Among 12 crystals that contain nitrogen, I looked for one with a minimum direct gap of 3.099 eV, within 0.200 eV. I calculated the minimum direct gap with G0W0@PBE in VASP, one candidate at a time. I took the crystal structures as relaxed with PBE and did not relax them again. Here are the candidates with their mean atomic mass, which I had before the search.

```
candidate	structure	mean atomic mass (u)
Al5GaN6	R3	24.06
ScAl2InN4	P3m1	33.72
AlN	wurtzite	20.49
SiGeN2O	Cc	28.95
Al3InN4	Pm	31.47
YInN2	R-3m	57.94
ScAl2GaN4	P4mm	28.08
ScBN2	P3m1	20.95
YAlN2	P3m1	35.98
Ga4P3N	P-4m2	48.23
Sc3GaN4	P4/mmm	32.58
Al2BN3	Immm	17.80
```

I chose candidates using a trend from earlier results for crystals that contain nitrogen. Within this group, a higher mean atomic mass is mostly accompanied by a smaller minimum direct gap.

For the first candidate, AlN, I obtained 5.640 eV. Since the result was too high, the next candidate needed a higher mean atomic mass. I chose ScAl2InN4, with 33.72 u, and got 2.624 eV. A linear estimate from the last two results points to a mean atomic mass of about 31.64 u. Among those left, Al3InN4 with 31.47 u comes closest, and its result was 3.209 eV. This crystal is the one I was looking for, so the search ends here.